### Finding a crystal with a wanted bulk modulus among crystals that contain magnesium

I searched 14 crystals that contain magnesium for a bulk modulus of 39.57 GPa, allowing 5.00 GPa. The calculations were made with PBE in VASP 6.6.1, one candidate after another.

As a starting point, here are the formation energies of the candidates from earlier calculations.

```
candidate,formation energy (eV/atom)
MgHgTe2 (P3m1),-0.51
MgZn2CdTe4 (P3m1),-0.54
MgZnCd2O4 (P3m1),-1.48
Mg4SiGeO8 (C2/m),-2.50
Mg3Zn2O5 (C2/m),-2.16
MgSnS2 (P4/mmm),-0.80
MgMnO2 (P3m1),-1.97
Mg4SiSnO8 (F-43m),-2.49
MgZn2HgO4 (P3m1),-1.39
MgSn2Se2S (P-3m1),-0.66
MgSc2SiO6 (P-6m2),-2.93
Mg2AsI (R3m),-0.65
Mg3ZnIn2 (P-62m),-0.04
Mg2ZrHfO6 (P4/mmm),-2.58
```

The search was guided by a trend seen in earlier results for crystals that contain magnesium, namely that a higher formation energy mostly comes with a lower bulk modulus.

I began with Mg3Zn2O5, whose bulk modulus came out as 157.03 GPa.

That is too high, so I took a crystal with a higher formation energy next: Mg3ZnIn2, with a formation energy of -0.04 eV/atom. It gave 40.25 GPa.

This is the crystal sought. The search took two runs in total.